## Searching crystals of the CsCl type for a target band gap

This search targets a band gap of 3.37 eV (within 0.20 eV) among 10 crystals of the CsCl type. I calculate candidates one by one with LDA in VASP.

Earlier calculations give the volume per atom for each candidate, as summarised below.

```
candidate  volume per atom (Å³)
BeCo                       8.18
KI                        35.11
KBr                       28.20
BePd                      10.69
CsBr                      35.71
CsI                       42.85
LaZn                      24.26
TiAu                      16.24
MnS                       16.56
RbBr                      31.33
```

I guide the selection by a trend seen in earlier results for crystals of the CsCl type: a larger volume per atom mostly comes with a larger band gap.

I start with TiAu, whose band gap comes out as 0.00 eV.

With the result below the target, I move to KI, whose volume per atom of 35.11 Å³ is larger. The calculation gives 3.33 eV.

I therefore take this crystal as the one I was looking for, since its result meets the target within the tolerance. In total I made two runs.